# Isotopically pure lattice thermal conductivity at 300 K of SiO2 (rutile) as a function of biaxial strain in the (001) plane

Calculations with PET-MAD-S 1.6 in UPET 0.3.1 are used to find the biaxial strain in the (001) plane at which SiO2 (rutile) has an isotopically pure lattice thermal conductivity at 300 K of 89.1 W/(m K), within 2.0 W/(m K). No settings other than -2, -1, 0, +1 and +2 % can be used for runs.

A first run is made at 0 % and gives 76.4 W/(m K).
A second run at -1 % is needed, because the first value is too low and one run gives no direction. It yields 88.4 W/(m K).
The target of 89.1 W/(m K) is thereby met within the tolerance. No further runs are needed.